# The mean nearest-neighbour distance of crystals that contain indium and the search for a target value

The question in this part is which of 10 crystals that contain indium has a mean nearest-neighbour distance of 2.46 Å, within 0.03 Å, where the mean nearest-neighbour distance is calculated for one candidate at a time with LDA in Quantum ESPRESSO 7.5.

For each candidate, the mean atomic mass is already known, as shown in the table below.

```
candidate,structure,mean atomic mass (u)
AlGaIn2O6,Cm,42
AlInHgSe4,I-4,94
AlGaInSb3,P3m1,96
AlIn3,Cu3Au type,93
AlGaIn2O6,R3,42
GaIn3P4,P-43m,67
ScInN2,R-3m,47
InCu3Rh2O6,C2/m,51
ScAlInN3,C2/m,38
In3BP4,P-43m,60
```

Earlier results for crystals that contain indium show that those with a higher mean atomic mass mostly also have a larger mean nearest-neighbour distance, and this trend was used to guide the choice of candidates.

The first calculation was done for GaIn3P4, and the result is 2.42 Å.

The value is below the target, so the search moves to a candidate with a higher mean atomic mass. This is AlInHgSe4, whose mean atomic mass is 94 u, and it gives 2.45 Å.

This value is sufficiently close to the target, so this crystal is the one the search was aiming for.